## Looking through crystals of space group P-3m1 for the right lattice thermal conductivity at 300 K

Here is how I searched 9 crystals of space group P-3m1 for a lattice thermal conductivity at 300 K of 5.67 W/(m K), to within 0.20 W/(m K). Each candidate was calculated separately with PET-OMAD-S in UPET.

Here is the Debye temperature for each candidate, taken from earlier calculations:

| candidate | elastic Debye temperature (K) |
|---|---|
| CaZn2As2 | 315 |
| CaMg2As2 | 374 |
| CaZn2P2 | 407 |
| SrMg2Sb2 | 260 |
| SrZn2N2 | 508 |
| BaMg2As2 | 307 |
| CaCd2As2 | 260 |
| CaMg2Sb2 | 281 |
| Ca2MgS3 | 468 |

The choice was guided by earlier results on crystals of space group P-3m1: those with a higher Debye temperature mostly also have a higher lattice thermal conductivity at 300 K.

I began with CaZn2As2 and found a lattice thermal conductivity at 300 K of 4.04 W/(m K). That was too low. I tried CaMg2As2 next, with a Debye temperature of 374 K, which is higher, and found 5.28 W/(m K). From a linear estimate based on the last two results, the target should be near a Debye temperature of 393 K. The closest remaining candidate is CaZn2P2, at 407 K, which gave 5.67 W/(m K). That makes this the crystal I was after, matching 5.67 W/(m K) closely enough.